# Tuning the density of Re3B (Cmcm) by biaxial strain in the (001) plane

Which biaxial strain in the (001) plane brings the density of Re3B (Cmcm) to 19.545 g/cm³, within 0.020 g/cm³? r2SCAN calculations in VASP are made at several settings to find out. Runs are available only at -2.25, -1.5, -0.75 and 0 %.

Starting at 0 % gives a value of 19.148 g/cm³. So far the value was too low. The next setting, -1.5 %, lies on the side indicated by the fact that stretching a crystal usually lowers its density. Its result was 19.412 g/cm³. A linear estimate from the last two results puts the target near -2.26 %. The closest setting is -2.25 %, which gives 19.537 g/cm³. This is within the tolerance. The search ends after three runs.